# Setting the minimum direct gap of W3SeS5 (single layer) by strain along a shortest lattice vector under uniaxial stress

This memo tracks a search on W3SeS5 (single layer). The strain along a shortest lattice vector under uniaxial stress is varied until the minimum direct gap is 1.77 eV within 0.01 eV. All runs use r2SCAN in GPAW. Runs are possible at 0, +0.75, +1.5 and +2.25 % only.

The first run is at 0 %. It gives 1.88 eV. Too high on the first run, which used an end setting. The remaining settings all lie on one side. Next: +0.75 %. Result: 1.84 eV. By a straight line through the last two results, the target lies at about +2.06 %. Closest setting: +2.25 %. It gives 1.76 eV. This is within the tolerance. The search ends after three runs.

Run log, in chronological order:

| strain (%) | minimum direct gap (eV) |
|---|---|
| 0 | 1.88 |
| 0.75 | 1.84 |
| 2.25 | 1.76 |